## Setting pressure so that In4SeS5 (C2) has the wanted mean nearest-neighbour distance

Search over pressure for In4SeS5 (C2): the mean nearest-neighbour distance should come to 2.5531 Å within 0.0020 Å. Calculations: PBE, VASP 6.6.1. Calculations can be done at 0, 1, 2 and 4 GPa only.

Run 1 at 0 GPa yields 2.5991 Å. The value so far is too high. Since pressure usually brings the atoms closer together, the next setting is 2 GPa, which gives 2.5741 Å. Drawing a straight line through the last two results gives about 3.7 GPa. 4 GPa is the nearest setting and yields 2.5522 Å. That is near enough to 2.5531 Å, so the search ends after three runs.

All runs described above are listed below in the order in which they were made.

| pressure (GPa) | mean nearest-neighbour distance (Å) |
|---|---|
| 0 | 2.5991 |
| 2 | 2.5741 |
| 4 | 2.5522 |